## Selection from crystals of two elements by Young's modulus

The search covers 10 crystals of two elements, with the aim of finding a Young's modulus of 83.89 GPa (tolerance 7.00 GPa). Candidates were calculated one after another with PET-OMat-S in UPET.

Values of the mean nearest-neighbour distance from earlier calculations are collected below for all candidates.

```
candidate   structure  mean nearest-neighbour distance (Å)
ZrPt        CsCl type                                2.906
FeCo8          I4/mmm                                2.459
HfCu3        P6_3/mmc                                2.645
YCu         CsCl type                                3.006
NiTe        NiAs type                                2.657
NiPd             C2/m                                2.540
WN           wurtzite                                2.017
Co3Ir      Cu3Au type                                2.558
NbH2         fluorite                                1.983
Si7C               Pm                                2.143
```

Among crystals of two elements, a larger mean nearest-neighbour distance has mostly gone with a lower Young's modulus in earlier results, and the selection was made accordingly. The search starts with NiPd, which gives 154.40 GPa. This is above the target, so a crystal with a larger mean nearest-neighbour distance was chosen next: YCu, whose mean nearest-neighbour distance is 3.006 Å. It gives 86.85 GPa. With this result within the tolerance, the search is complete. It required two runs.